I wanted to find the biaxial strain in its plane at which the mean nearest-neighbour distance of W3MoSe8 (single layer) reaches 2.5312 Å, within 0.0010 Å, using GFN1-xTB calculations in tblite 0.8.0. My runs are restricted to a fixed set of settings, namely 0, +1, +2 and +3 %.

I started at 0 % and obtained 2.5279 Å.

So far the result is too low. It is known that stretching a crystal usually moves its atoms apart. On that basis I continued with +2 %, which gave 2.5424 Å.

I chose +1 %, which lies between 0 % and +2 %, because the target falls between their results. It gave 2.5349 Å.

I found no setting that gives 2.5312 Å within the tolerance. The settings 0 % and +1 % are adjacent, and their results lie on either side of the target without reaching it. Of the two, 0 % comes closest with 2.5279 Å. Interpolating linearly, the target would be reached at about +0.5 %.